The target is a density of 4.586 g/cm³, within 0.200 g/cm³, among 11 crystals of space group P-43m. Each candidate is calculated in turn with PBE, using VASP.

Known values of mean atomic mass for all candidates are listed below.

| candidate | mean atomic mass (u) |
|---|---|
| Ga3N4 | 37.9 |
| Si7Ge | 33.7 |
| Ga4SbAs3 | 78.2 |
| BC7 | 11.9 |
| Nb3As4 | 82.6 |
| Ga4SbN3 | 55.3 |
| Au4S | 164.0 |
| Al7Cu | 31.6 |
| Ga4SbP3 | 61.7 |
| Te4O | 105.3 |
| Y4I | 96.5 |

For crystals of space group P-43m, earlier results show that the density is mostly higher where the mean atomic mass is higher. This rule guides which candidate comes next.

For Ga4SbAs3, the first candidate, the calculation gives 5.123 g/cm³.

Since the result exceeds the target, Ga4SbN3 follows, its mean atomic mass being lower at 55.3 u. The result is 5.886 g/cm³.

The result for Ga4SbN3 moved away from the target, against the rule of thumb, so the mean atomic mass is not all that counts. With the result too high, Ga3N4 is chosen for its lower mean atomic mass of 37.9 u. It returns 4.616 g/cm³.

With this result, the crystal sought has been found, and the search stops after three runs.